Calculations with G0W0@LDA in ABINIT are run on 8 crystals that contain sulfur, one after the other, until one has a band gap of 3.8 eV within 0.1 eV. The geometries used here come from a prior PBEsol relaxation.

The mean atomic mass of each candidate is already known. It is listed below.

<table>
<tr><th>candidate</th><th>structure</th><th>mean atomic mass (u)</th></tr>
<tr><td>MgS</td><td>rock salt</td><td>28.18</td></tr>
<tr><td>Zn3SeS2</td><td>P3m1</td><td>56.54</td></tr>
<tr><td>Mg2TeS</td><td>P3m1</td><td>52.07</td></tr>
<tr><td>K2S</td><td>antifluorite</td><td>36.75</td></tr>
<tr><td>HgPbSeS</td><td>P3m1</td><td>129.71</td></tr>
<tr><td>NaLiS</td><td>P4/nmm</td><td>20.66</td></tr>
<tr><td>Cd2TeS</td><td>P-4m2</td><td>96.12</td></tr>
<tr><td>Pb2TeS</td><td>R-3m</td><td>143.51</td></tr>
</table>

For crystals that contain sulfur, a higher mean atomic mass mostly goes with a smaller band gap. The choice of candidate follows this.

First candidate: Zn3SeS2. Result: 2.4 eV. Too low. Next is NaLiS, whose mean atomic mass is lower at 20.66 u. The result is 4.9 eV. Drawing a straight line through the last two results gives a mean atomic mass near 36.45 u. Next is K2S, with 36.75 u. It gives 4.1 eV. From a straight line through the last two points, the target lies near a mean atomic mass of 42.78 u. We take Mg2TeS, at 52.07 u, and get 2.6 eV. The search stopped after four runs. According to the results and the search rule, the wanted mean atomic mass lies between 36.75 u and 52.07 u. No untried candidate has a mean atomic mass in this range. The closest result was 4.1 eV, for K2S.